One at a time, 13 crystals that contain barium are calculated with r2SCAN+D3(BJ) in the unnamed plane-wave code until one reaches a refractive index of 2.297, within 0.020. Earlier calculations give the band gap of each candidate:

| candidate | band gap (eV) |
|---|---|
| Ba3SrNb2O9 (P-3m1) | 3.463 |
| Ba2LuSbO6 (Fm-3m) | 4.508 |
| Ba2GeO4 (I4/mmm) | 3.204 |
| Ba2SiO4 (I4/mmm) | 3.362 |
| BaSr5O6 (P-62m) | 3.354 |
| Ba2LaSbO6 (Fm-3m) | 4.959 |
| BaWS4 (I4_1/a) | 1.749 |
| BaNaAgSnSe4 (C2) | 1.196 |
| BaCu2O2 (I4_1/amd) | 1.593 |
| BaYSe2F (P4/mmm) | 1.966 |
| BaBiAsO6 (P312) | 2.257 |
| BaSrZrPdO6 (F-43m) | 1.624 |
| BaO (NiAs type) | 2.906 |

Within crystals that contain barium, earlier results indicate that the refractive index is mostly lower where the band gap is larger. This guides which candidate comes next.

The first candidate is BaO, with a refractive index of 2.049. Since the result lies below the target, BaCu2O2 comes next, with a smaller band gap of 1.593 eV. Its value is 2.366. By a linear estimate from the last two results, the target lies near a band gap of 1.879 eV. The closest candidate left is BaYSe2F (1.966 eV), which yields 2.249. A linear estimate gives a band gap of about 1.813 eV for the target. Among those left, BaWS4 with 1.749 eV is closest, and its value is 2.300. That matches the target of 2.297, so this is the crystal sought. The search ends after four runs.